**Matching a wanted effective electron mass with one of the crystals that contain strontium**

Here the search runs over crystals, not settings: 9 crystals that contain strontium, each calculated in turn with PBEsol in VASP, until one has an effective electron mass of 0.463 mₑ within 0.008 mₑ. Earlier calculations give the band gap of each candidate:

| candidate | band gap (eV) |
|---|---|
| SrCaSb4O12 (P-31m) | 2.86 |
| Sr2LaNbO6 (I4/m) | 3.10 |
| Sr2ZrPbO6 (P4/mmm) | 0.76 |
| Ba3SrTe4 (Pm-3m) | 1.47 |
| Sr3PbO4 (Pm-3m) | 1.49 |
| Sr3Si6N2O12 (P-3) | 4.49 |
| SrLi3GaTe4 (P-43m) | 0.81 |
| BaSr2Al3Si3H3 (R3) | 0.50 |
| SrGa2Se4 (Cccm) | 1.71 |

Among crystals that contain strontium, a larger band gap mostly goes with a larger effective electron mass, according to earlier results. This helps us choose. We start with BaSr2Al3Si3H3. Its effective electron mass comes out as 0.256 mₑ. That is too low, so the next crystal should have a larger band gap: SrGa2Se4, with 1.71 eV. It gives 0.337 mₑ. This lies below the target. A crystal with a larger band gap comes next, namely SrCaSb4O12 (2.86 eV), and the result is 0.396 mₑ. Draw a straight line through the last two results: it reaches the target at a band gap of about 4.17 eV. Among those left, Sr3Si6N2O12 with 4.49 eV is nearest. Its result is 0.457 mₑ. This is the crystal we were looking for.